**Which biaxial strain in the (001) plane gives Sr2HfTiO6 (Fm-3m) the wanted strain normal to the plane**

Problem: at which biaxial strain in the (001) plane does the strain normal to the plane of Sr2HfTiO6 (Fm-3m) reach −1.008 %, within 0.100 %? I answer this with PBEsol calculations in Quantum ESPRESSO 7.5. Runs are only possible at -2, -1, +1 and +2 %.

The first run, at +1 %, gives −0.501 %. The result is too high. I know that a crystal that is stretched in a plane usually gets thinner across it, so the next setting is +2 %. It gives −0.962 %. That is close enough to the target of −1.008 %, and I stop.